Task: find which of 12 crystals of space group P3m1 has an elastic constant C11 of 306 GPa, within 20 GPa. Elastic constant C11 calculated one candidate at a time with MACE-MPA-0 in MACE. Earlier calculations give the following mean nearest-neighbour distance for the candidates.

```
candidate,mean nearest-neighbour distance (Å)
Sr3SnSe,3.23
TaCrMo2N4,2.15
Al2CuPt2,2.52
AlRhIr,2.55
Zr3Ta2CrC6,2.24
AlGaIn2Sb4,2.74
TiWN,2.10
AlBAsN,1.81
EuZn2AsP,2.61
NiCuRu2,2.56
Si2Ge2SnC,2.20
GaAlAs2,2.48
```

Guide for the search: in earlier results for crystals of space group P3m1, elastic constant C11 mostly falls as mean nearest-neighbour distance rises, a larger mean nearest-neighbour distance going with a lower elastic constant C11.

Start with EuZn2AsP: 118 GPa.

Below target, so smaller mean nearest-neighbour distance next: Si2Ge2SnC, mean nearest-neighbour distance 2.20 Å, gives 138 GPa.

To bring the result up, TiWN is calculated next, with a smaller mean nearest-neighbour distance of 2.10 Å. It gives 301 GPa.

Accepted as the crystal looked for. Total: three runs.